The aim is to determine the pressure at which the density of LiZn3B (P6/mmm) reaches 5.483 g/cm³ to within 0.040 g/cm³. The question is addressed through calculations with MACE-MPA-0 in MACE. Runs were possible at 0, 3, 6, 9 and 12 GPa only, and the discussion below is confined to these settings.

Beginning at 0 GPa, the first run returns 4.912 g/cm³. At 6 GPa, the calculation gives 5.413 g/cm³. This setting was selected because the preceding value was too low and because pressure raises the density. Since the direction was correct but the step too small, the search proceeds further, to 9 GPa, where the value is 5.596 g/cm³. Although the target of 5.483 g/cm³ falls between the results obtained for 6 GPa and 9 GPa, which are neighbouring settings, neither result lies within the tolerance. Of the two, 6 GPa comes closest, giving 5.413 g/cm³. A straight line drawn between the two results would meet the target at roughly 7.1 GPa.